Among 16 crystals of space group R3m, which has a minimum direct gap of 2.3 eV, within 0.2 eV? We calculate the minimum direct gap for one candidate after another with PBEsol in the unnamed code. Values of formation energy for the candidates, known from earlier calculations, are given in the table.

| candidate | formation energy (eV/atom) |
|---|---|
| LaYO2F2 | -3.89 |
| Ga3In2N5 | -0.27 |
| Ga3AlAs4 | -0.35 |
| Al2In3N5 | -0.46 |
| Pb2TeSe | -0.23 |
| K2BrClO6 | -0.78 |
| Zr2CoAuSn2 | -0.66 |
| GaInGeO4 | -1.44 |
| ZnAlPSe | -0.62 |
| AlGa3Sb4 | -0.12 |
| Ga2O3 | -1.86 |
| B5SbAs3P | 0.03 |
| Si3SnO8 | -2.38 |
| Al3Ga2AsP4 | -0.48 |
| GaBP2 | -0.16 |
| Zn2TeSe | -0.51 |

The choice is guided by a trend seen in earlier results for crystals of space group R3m: a higher formation energy mostly comes with a smaller minimum direct gap.

1. The first run concerns Zn2TeSe and gives 0.5 eV.
2. The result falls short of the target. We therefore choose Ga2O3, whose formation energy is lower (-1.86 eV/atom), and obtain 1.9 eV.
3. A linear estimate based on the last two runs points to a formation energy of about -2.25 eV/atom. Si3SnO8, at -2.38 eV/atom, is the nearest remaining choice and gives 3.2 eV.

The search for a crystal with 2.3 eV ends without a match. The rule and the results so far place the required formation energy between -2.38 eV/atom and -1.86 eV/atom. No untried candidate has formation energy in this range. The closest of the computed values was that of Ga2O3, namely 1.9 eV.